At which pressure does the lattice parameter c of HfAl2PbO6 (I-42m) come to 7.4154 Å, within 0.0060 Å? Calculations with PET-MAD-S 1.6, run in UPET 0.3.1, are used to answer this. No settings other than 0, 5, 10 and 20 GPa are available for runs.

At 0 GPa, the first result is 7.5264 Å.

So far the result is too high. It is known that pressure usually shortens the lattice parameters. The next setting was therefore 5 GPa, which gave 7.5004 Å.

A straight line through the last two runs reaches the target at about 21.3 GPa. The nearest available setting, 20 GPa, gives 7.4115 Å.

With this, the target of 7.4154 Å is matched within the tolerance. The search ends here.

All runs described above are listed below in the order in which they were made.

| pressure (GPa) | c (Å) |
|---|---|
| 0 | 7.5264 |
| 5 | 7.5004 |
| 20 | 7.4115 |